At which pressure does the minimum direct gap of CsI (CsCl type) reach 4.54 eV, within 0.03 eV? r2SCAN calculations in GPAW answer this. Only 0, 2, 4 and 8 GPa are available as settings for the runs.

We start at 8 GPa and obtain 4.00 eV. The first run used an end setting of the range and its result was too low, so only settings on one side remain. The next is 4 GPa, which gives 4.33 eV. A straight line through the last two runs reaches the target near 1.5 GPa. The nearest available setting is 2 GPa, which gives 4.52 eV. That meets the target 4.54 eV within the tolerance. Search complete after three runs.

Below are the runs described above, in order of execution.

| pressure (GPa) | minimum direct gap (eV) |
|---|---|
| 8 | 4.00 |
| 4 | 4.33 |
| 2 | 4.52 |